Using PBEsol in GPAW, we search for the biaxial strain in the (100) plane at which the density of states near the Fermi level of NiPd2PtGe4 (Pm) comes to 0.310 states/eV per atom, allowing a deviation of 0.004 states/eV per atom. We can run the calculation only at -3, -1.5, 0, +1.5 and +3 %.

We start the search at 0 %, which gives 0.282 states/eV per atom. The result lies below the target. Since a single run does not show the direction, we try -3 % next and obtain 0.264 states/eV per atom. A straight line through the last two runs reaches the target at about +4.7 %. The nearest available setting is +3 %, and it gives 0.353 states/eV per atom. The results at 0 % and +3 % bracket the target. We therefore calculate at +1.5 %, between them, and find 0.312 states/eV per atom. With this value inside the tolerance, the search stops. It takes four runs in all.

The table that follows records each of these runs, arranged in the order in which they took place.

| strain (%) | DOS within 0.2 eV of the Fermi level (states/eV per atom) |
|---|---|
| 0 | 0.282 |
| -3 | 0.264 |
| 3 | 0.353 |
| 1.5 | 0.312 |